Finding a crystal with a chosen elastic constant C11 among crystals of space group P3m1

Using r2SCAN in VASP, we calculate the elastic constant C11 of 13 crystals of space group P3m1 one after the other until one of them comes within 6 GPa of 178 GPa.

From earlier calculations, the volume per atom of each candidate is already known. The values are listed below.

| candidate | volume per atom (Å³) |
|---|---|
| TiNb2SiC4 | 12.9 |
| GaBP2 | 15.8 |
| KMgBiH6 | 16.1 |
| Al2InBiAs2 | 27.5 |
| Al3BiSbAs | 28.0 |
| Mg3HgSeS3 | 24.3 |
| AlGa2Sb3 | 29.1 |
| InBSbN | 17.4 |
| Al3SbAs2 | 25.0 |
| Hg4TeSe3 | 31.2 |
| MgSnPbS3 | 23.0 |
| AlGa2P3 | 20.3 |
| AlGa2As3 | 22.8 |

In crystals of space group P3m1, as earlier results show, the elastic constant C11 mostly decreases as the volume per atom becomes larger. This served as our guide in the search.

The first candidate is Hg4TeSe3, and its elastic constant C11 comes out as 64 GPa. The last result falls short, so we go to AlGa2As3, where the volume per atom is smaller (22.8 Å³). The calculation gives 146 GPa. A linear estimate from the last two results gives a volume per atom of about 19.5 Å³. The closest remaining candidate is AlGa2P3, at 20.3 Å³. It gives 173 GPa. This crystal is the one the search was after. Finding it took three runs in total.